The aim is to find, among 12 crystals of space group C2/m, a crystal whose minimum direct gap is 2.026 eV to within 0.090 eV. Candidates are calculated one after another using PBE+D3(BJ) in CP2K. All calculations start from geometries previously relaxed with PBEsol. For all candidates, the mean atomic mass is available in advance, as follows.

| candidate | mean atomic mass (u) |
|---|---|
| Mg2As2O7 | 28.22 |
| Mg2P2O7 | 20.23 |
| LiAg7O4 | 68.84 |
| AlGaAg2O4 | 47.06 |
| Cd2As2O7 | 44.24 |
| AlGaO3 | 28.94 |
| Cs2SiSe3 | 88.47 |
| Hg6Si2O7 | 91.45 |
| In2Si2O7 | 36.16 |
| Mg3CdO4 | 31.17 |
| AlInO3 | 37.96 |
| Mg2ZnO3 | 27.00 |

Among crystals of space group C2/m, a higher mean atomic mass has in earlier results mostly gone together with a smaller minimum direct gap. The search makes use of this tendency.

1. The first candidate is In2Si2O7, with a minimum direct gap of 2.892 eV.
2. The last value being too high, AlGaAg2O4 follows, with a higher mean atomic mass of 47.06 u. It returns 1.218 eV.
3. The straight line through the two most recent results reaches the target near a mean atomic mass of 41.80 u. Cd2As2O7, with 44.24 u, is the closest candidate left. Its result is 2.001 eV.

This is the crystal that was sought, and the search ends here.